Screening crystals that contain barium for a chosen elastic constant C11

The aim was to find, among 9 crystals that contain barium, one whose elastic constant C11 is 120.7 GPa to within 5.0 GPa. I used PBEsol in VASP and calculated one candidate at a time.

The following table shows, for every candidate, the volume per atom known from earlier calculations.

```
candidate          structure  volume per atom (Å³)
BaSrGe          half-Heusler                38.916
BaCuF3      cubic perovskite                14.715
BaPd5                 P6/mmm                18.676
BaNaHfNbO6             F-43m                13.315
BaPd2            cubic Laves                20.538
Ba3GeO                 Pm-3m                29.821
BaSr2O3                P-3m1                18.108
RbBa2PCl2              P-6m2                34.735
BaPb2As2               P-3m1                31.642
```

For crystals that contain barium, earlier results indicate that a larger volume per atom mostly goes with a smaller value of elastic constant C11, and I chose the candidates with this in mind.

A first run for BaNaHfNbO6 gives 377.7 GPa.

That is too high, so I turned next to a crystal with a larger volume per atom: RbBa2PCl2, whose volume per atom is 34.735 Å³. It gives 44.2 GPa.

A straight line through the last two results puts the target at a volume per atom of about 29.822 Å³. Of the remaining candidates, Ba3GeO comes nearest, at 29.821 Å³. It gives 83.9 GPa.

That is too low, so I turned next to a crystal with a smaller volume per atom: BaPd2, whose volume per atom is 20.538 Å³. It gives 118.7 GPa.

This crystal meets the target of 120.7 GPa, and I ended the search here.